## Thickness of a film with (11-20) faces needed to reach a target density of states near the Fermi level for NbWCN (P3m1)

Sought here is the thickness of a film with (11-20) faces that gives NbWCN (P3m1) a density of states near the Fermi level of 0.533 states/eV per atom within 0.020 states/eV per atom. The values come from PBE in Quantum ESPRESSO. Runs are possible only at 4.4, 5.9, 7.4 and 8.8 Å.

The search begins at 5.9 Å, with a result of 0.632 states/eV per atom.

That is too high, and one run does not show which way to go, so a second run follows at 7.4 Å. It gives 0.575 states/eV per atom.

Moving further in the same direction, a run at 8.8 Å yields 0.526 states/eV per atom.

This falls within the tolerance, so the search for 0.533 states/eV per atom ends with three runs.

Below, the runs appear in the sequence in which they were carried out.

```
thickness (Å),DOS within 0.2 eV of the Fermi level (states/eV per atom)
5.9,0.632
7.4,0.575
8.8,0.526
```